Search over share of Al replaced by Sn for AlP (wurtzite): the maximum gap near the Fermi level should come to 1.073 eV within 0.050 eV. Calculations: PBEsol, GPAW 26.7.0. The available settings are 0, 5.56, 12.5 and 25 %, and no runs can be made at other values.

First run at 25 %: 0.806 eV. The first run used a setting at one end of the available range, and its value came out too low. Only settings on one side remain, so the next run uses 5.56 %. It gives 1.431 eV.

From a linear estimate, the target lies at about 16.7 %. Running the nearest setting, 12.5 %: 1.067 eV. This is within the tolerance, so the search ends.